Searching crystals of four elements for a target refractive index

Which of 8 crystals of four elements has a refractive index of 2.4, within 0.1? The refractive index is calculated with PBEsol in Quantum ESPRESSO for one candidate at a time. Listed below is the band gap of each candidate, taken from earlier calculations.

| candidate | band gap (eV) |
|---|---|
| Ag5PS4Cl2 (Amm2) | 1.3 |
| Na2LiAlH6 (Fm-3m) | 2.5 |
| YScIn2N4 (Pmm2) | 1.5 |
| BiCN2F (Cmcm) | 1.5 |
| BaNa4S2Br2 (P4/mmm) | 2.1 |
| MgCd2C3N6 (C2/m) | 2.4 |
| BaSrTi2O6 (P4mm) | 1.8 |
| CsKH2F4 (I422) | 6.5 |

For crystals of four elements, earlier results indicate that the refractive index is mostly lower where the band gap is larger. The search uses this as a guide. Calculated first, YScIn2N4 gives 3.0. With the result above the target, Na2LiAlH6 is chosen for its larger band gap of 2.5 eV. It gives 1.9. By a linear estimate from the last two results, the target corresponds to a band gap of about 2.0 eV. The closest remaining candidate, BaNa4S2Br2 at 2.1 eV, gives 1.8. Contrary to the rule of thumb, BaNa4S2Br2 moved the result away from the target. The band gap therefore does not decide everything, and the search continues. Next, because the value is too low, comes BaSrTi2O6, whose band gap of 1.8 eV is smaller. Its result is 2.5. Since this is within the tolerance of the target value, this crystal is the one that was looked for, found after four runs.